A crystal with a chosen mean nearest-neighbour distance among crystals that contain gallium

We search 11 crystals that contain gallium for one with a mean nearest-neighbour distance of 1.9345 Å within 0.0300 Å, calculating the mean nearest-neighbour distance with PET-OMat-S in UPET 0.3.1 for one candidate at a time. The table below lists the mean atomic mass of each candidate, which is known beforehand.

| candidate | structure | mean atomic mass (u) |
|---|---|---|
| AlGa4As4P | Imm2 | 63.7 |
| GaAlN2 | R3m | 31.2 |
| AlGa5Sb6 | P3m1 | 92.2 |
| MgGaAu2 | P6_3/mmc | 122.0 |
| GaFeO3 | R-3 | 34.7 |
| Ga2Cu | antifluorite | 67.7 |
| AlGaIn2N4 | Fmm2 | 47.8 |
| Mn2Al4GaNi | Pmmm | 43.3 |
| Ga2S3 | I4_1md | 47.1 |
| Al3Ga3As4P2 | P3m1 | 54.3 |
| Al3GaIn2P6 | Cm | 47.2 |

Earlier results for crystals that contain gallium show that those with a higher mean atomic mass mostly have a larger mean nearest-neighbour distance, and this trend guides the choice among the candidates.

1. Starting with Ga2S3, we find a mean nearest-neighbour distance of 2.2710 Å.
2. To bring the value down, we select GaAlN2, whose mean atomic mass of 31.2 u is lower, and obtain 1.9176 Å.

This crystal therefore matches the target of 1.9345 Å, and the search stops after two runs.